Calculations at the PBEsol level in VASP 6.6.1 are used here to find at which biaxial strain in the (001) plane the band gap of K2PtBr6 (P4/mnc) equals 1.309 eV, within 0.007 eV. For now, the runs are limited to the settings 0, +0.75, +1.5 and +2.25 %.

At 0 %, the first result is 1.354 eV.

Starting from an end setting gave a result that is too high. The search therefore proceeds in the one direction left open, to +0.75 %, where the result is 1.312 eV.

Being within the tolerance, this result concludes the search.